Finding the strain along [110] under uniaxial stress at which SrHfO3 (I4/mcm) reaches a target density

At which strain along [110] under uniaxial stress does the density of SrHfO3 (I4/mcm) reach 7.711 g/cm³, within 0.007 g/cm³? Calculations with r2SCAN in VASP answer this. Calculations can be done at -1.5, -0.75, 0, +0.75 and +1.5 % and at no other setting.

The first run, at 0 %, gives 7.679 g/cm³. It is known that stretching a crystal usually lowers its density. With the current value too low, the search continues at -0.75 %, which yields 7.716 g/cm³. This is within the tolerance, and the search ends. By interpolation between the runs, exactly 7.711 g/cm³ corresponds to about -0.649 %.